**Search over biaxial strain in the (001) plane for a set band gap of SiGe (zinc blende)**

The question is which biaxial strain in the (001) plane brings the band gap of SiGe (zinc blende) to 0.40 eV, within 0.01 eV. Calculations with PBEsol in ABINIT 10.8.3 answer it. The set of possible settings is limited to -2.25, -1.5, -0.75 and 0 %.

First setting: 0 %. Result: 0.49 eV.

The first setting lay at the edge of the range. The resulting value was too high. The search could only continue in one direction. It continued with -0.75 %. The value there is 0.40 eV.

The result lies within the tolerance. No further runs are needed.